The goal is the strain along [0001] under uniaxial stress at which InAlN2 (P3m1) has a minimum direct gap of 0.894 eV, to within 0.006 eV. Each run uses PBEsol in VASP 6.6.1. Runs are possible only at 0, +0.5, +1 and +1.5 %.

Start at 0 %. This gives 0.932 eV. The value from the first run is too high. That run used an extreme setting, so every remaining setting lies on one side. We try +1 % next and get 0.849 eV.

A straight line through the last two runs reaches the target near +0.46 %. The nearest available setting is +0.5 %, which gives 0.891 eV. The target is 0.894 eV, and this result lies within the tolerance. We stop here.

Below is every run so far, listed in order of execution.

```
strain (%)  minimum direct gap (eV)
0                             0.932
1                             0.849
0.5                           0.891
```